## Maximum zone-centre phonon frequency without LO shift of crystals of space group Amm2 that contain arsenic and selection of a candidate

The aim is to identify which of 15 crystals of space group Amm2 that contain arsenic has a maximum zone-centre phonon frequency without LO shift of 204.00 cm⁻¹, within 8.00 cm⁻¹. The maximum zone-centre phonon frequency without LO shift is calculated for one candidate at a time with MACE-MPA-0 in MACE 0.3.16.

The bulk modulus of each candidate is known from earlier calculations and is listed below.

```
candidate     bulk modulus (GPa)
Ga3InBiAs3                 48.82
GaIn3SbAs3                 46.75
HfRh3Ir3As4               211.23
Li4Mn4As3P                 68.87
AlGa3Sb3As                 50.99
Hf3CoRu2As3               206.38
Ga3InAsN3                  90.60
Al2GaInSbAs3               59.74
Li4Fe4As3P                 69.07
Al3BSb2As2                 61.84
Al4SbAs3                   71.00
GaIn3BiAs3                 41.75
Al3InSb2As2                53.79
Mg10AlAs                   43.58
CrW2As2C                  130.44
```

Among crystals of space group Amm2 that contain arsenic, a higher bulk modulus has mostly been found together with a higher maximum zone-centre phonon frequency without LO shift in earlier results, and the search is guided accordingly. The search begins with Al2GaInSbAs3, giving 333.79 cm⁻¹. To bring the value down, the search moved to a lower bulk modulus: GaIn3BiAs3, with 41.75 GPa, gave 200.44 cm⁻¹. This crystal reproduces 204.00 cm⁻¹ within the tolerance and is therefore the one that was looked for.